### Searching crystals with the rock-salt structure for a target density

One at a time, 14 crystals with the rock-salt structure are calculated with PBE in VASP 6.6.1 until one reaches a density of 9.65 g/cm³, within 0.30 g/cm³.

The mean atomic mass is already known for every candidate:

```
candidate  mean atomic mass (u)
GaCu                         67
PbTe                        167
PdSb                        114
BaCr                         95
CaF                          30
HfB                          95
PtSb                        158
ZnC                          39
TlBr                        142
TmS                         100
PtBi                        202
VHg                         126
PtAs                        135
YZn                          77
```

In earlier results for crystals with the rock-salt structure, those with a higher mean atomic mass mostly have a higher density. The choice of candidate follows this trend.

For PdSb, the first candidate, the density comes out as 8.85 g/cm³. A higher mean atomic mass should raise the result, so VHg (126 u) follows and gives 9.60 g/cm³. With this result, the crystal sought is found after two runs.